Dependence of the lattice parameter a of Ga3In5N8 (P-4) on the share of In replaced by Al

The aim is to find the share of In replaced by Al at which the lattice parameter a of Ga3In5N8 (P-4) reaches 4.78 Å, within 0.02 Å. Calculations with PBE in VASP 6.6.1 are used to answer this. Calculations are available only at the settings 0, 20, 60, 80 and 100 %.

Starting at 60 %, the calculation produces 4.62 Å. The first result falls short of the target. To learn which way the value changes, a second run is made at 80 %, and it yields 4.54 Å. A straight line through the last two runs reaches the target at about 20 %. The nearest available setting is 20 %, which gives 4.78 Å. The target is met at 20 %, where the calculation gives 4.78 Å. This took three runs.